The mean nearest-neighbour distance of MgCd5S6 (Cm) should come to 2.4914 Å, within 0.0010 Å. Calculations in SIESTA with WC show at which biaxial strain in the (010) plane this happens. Runs are possible only at -3.6, -2.4, -1.2 and 0 %.

We start at 0 % and get 2.5014 Å. The value so far is too high. Since stretching a crystal usually moves its atoms apart, the next run uses −1.2 %. It gives 2.4915 Å. This lies within the tolerance, so the search ends after two runs.